Step by step: choosing the share of S replaced by Se for a wanted band gap in ZrS2 (single layer)

In this example, the question is at which share of S replaced by Se the band gap of ZrS2 (single layer) reaches 0.564 eV, within 0.010 eV. To answer it, we run calculations with PBE in FLEUR. Keep in mind that runs can only be done at the following settings: 0, 25, 50, 75 and 100 %.

Our first try is at 0 %, and it gives 1.192 eV.

At this point the search has one direction open: the first run used an end setting and its value was too high. So 50 % is next, and it gives 0.570 eV.

Since this lies within the tolerance, no further runs are needed.